### Finding the biaxial strain in the (0001) plane that gives TlCuO2 (P6_3/mmc) a chosen volume per atom

For TlCuO2 (P6_3/mmc), the task is to find the biaxial strain in the (0001) plane at which the volume per atom equals 15.26 Å³ to within 0.04 Å³. The runs below are PBEsol calculations done in VASP 6.6.1. You may choose only among -1.5, 0, +1.5 and +3 %, since no other settings can be run.

A first calculation at +3 % yields 15.87 Å³. At this point the value is too high. It is known that stretching a crystal usually gives it more volume, so the search moves to +1.5 %. The result there is 15.58 Å³. A linear estimate from the last two runs puts the target near -0.2 %. The nearest setting we can use is 0 %. It gives 15.29 Å³. With this result close enough to 15.26 Å³, the search ends after three runs.